Search among crystals of space group P-4m2 for a target longitudinal speed of sound

To identify which of 11 crystals of space group P-4m2 reaches a longitudinal speed of sound of 3.41 km/s, within 0.08 km/s, the candidates are calculated in turn with PET-MAD-S 1.6 in UPET 0.3.1. Each candidate is listed below with its mean atomic mass, known in advance.

<table>
<tr><th>candidate</th><th>mean atomic mass (u)</th></tr>
<tr><td>Li2Zn2SbP</td><td>49.56</td></tr>
<tr><td>Hg4Te3Se</td><td>158.02</td></tr>
<tr><td>GaInAs2</td><td>83.60</td></tr>
<tr><td>GaInSb2</td><td>107.02</td></tr>
<tr><td>Ca2CdSe2F2</td><td>55.50</td></tr>
<tr><td>GaInN2</td><td>53.14</td></tr>
<tr><td>MgHgSe2</td><td>95.71</td></tr>
<tr><td>GaInP2</td><td>61.62</td></tr>
<tr><td>Ge3Sn</td><td>84.15</td></tr>
<tr><td>SiGe3</td><td>61.49</td></tr>
<tr><td>Co2NCl</td><td>41.83</td></tr>
</table>

For crystals of space group P-4m2, a higher mean atomic mass has mostly been found together with a lower longitudinal speed of sound. The next candidate is chosen on this basis.

1. The search starts with GaInP2, giving 5.27 km/s.
2. Since the target has been exceeded, MgHgSe2 is chosen for its higher mean atomic mass of 95.71 u, and it gives 3.44 km/s.

The target is met by this crystal, so no further candidates are examined.